A crystal with a specified longitudinal speed of sound from among crystals of space group I4/mmm

Calculations with UPET at the PET-OMAD-S level were carried out candidate by candidate to find which of 13 crystals of space group I4/mmm has a longitudinal speed of sound of 8.751 km/s within 0.200 km/s.

The table below gives the known mean atomic mass for all candidates.

```
candidate  mean atomic mass (u)
AgTe2Se                   110.5
CaPd2P2                    63.0
Sc3AlN4                    27.2
Hf2Hg                     185.9
Al2Os                      81.4
Sc2GaN3                    33.6
CaNi2Si2                   42.7
Sc2GaC2                    36.7
Ta2NbC3                    81.8
TiGa3                      64.3
BaCu2Se2                   84.5
Pb5SeS4                   124.3
Lu3InN4                    87.0
```

Since earlier results for crystals of space group I4/mmm show that a higher mean atomic mass mostly goes with a lower longitudinal speed of sound, the candidates are chosen with this in mind.

The search starts with BaCu2Se2, which yields a longitudinal speed of sound of 3.668 km/s.

Since the result falls short of the target, we moved to a lower mean atomic mass and calculated Sc3AlN4 (27.2 u), obtaining 10.026 km/s.

On a linear estimate, the target should be met at a mean atomic mass near 38.7 u. Sc2GaC2, with a mean atomic mass of 36.7 u, is the nearest of the remaining crystals and gives 7.565 km/s.

As the result is too low, Sc2GaN3 was taken next because of its lower mean atomic mass, 33.6 u, and it gives 8.764 km/s.

The search therefore ends with this crystal, which is the one that was sought.